At which pressure does the volume per atom of InCuSe2 (I-42d) reach 22.9 Å³, within 0.1 Å³? You answer this with PBEsol calculations in VASP 6.6.1. You can run the calculation only at 0, 1, 2, 3 and 4 GPa.

Run one uses 1 GPa and returns 23.8 Å³. So far the result is too high. We know that pressure lowers the volume per atom. This tells us which side to search, and the next run uses 2 GPa, which gives 23.4 Å³. A linear estimate from the last two runs points to about 3.2 GPa. You take the closest setting, 3 GPa, and get 23.1 Å³. The last two runs, joined by a straight line, suggest about 3.7 GPa. The closest available choice is 4 GPa, and it yields 22.8 Å³. The value is within the tolerance, and the search ends after four runs.